The mean nearest-neighbour distance of MnHO2 (P2_1/c) and the pressure that delivers it

We set out to find which pressure gives MnHO2 (P2_1/c) a mean nearest-neighbour distance of 1.3580 Å, within 0.0020 Å, by calculating with r2SCAN in VASP 6.6.1. The calculations can only be run at a fixed set of settings, however: 0, 4, 8 and 16 GPa.

Starting at 0 GPa, we obtain 1.3721 Å. So far the value is too high. Since pressure usually brings the atoms closer together, the next setting to try is 4 GPa, which gives 1.3627 Å. The direction was right but the step too short, so the next run goes further, to 16 GPa, and yields 1.3438 Å. The linear estimate from the two latest runs is about 7.0 GPa. Running at 8 GPa, the nearest possible setting, gives 1.3549 Å. The search ends without a match. The target of 1.3580 Å lies between the results for 4 GPa and 8 GPa, which are neighbouring settings, but neither comes within the tolerance. The closer of the two is 8 GPa, at 1.3549 Å, and a straight line between the two results would reach the target at about 6.4 GPa.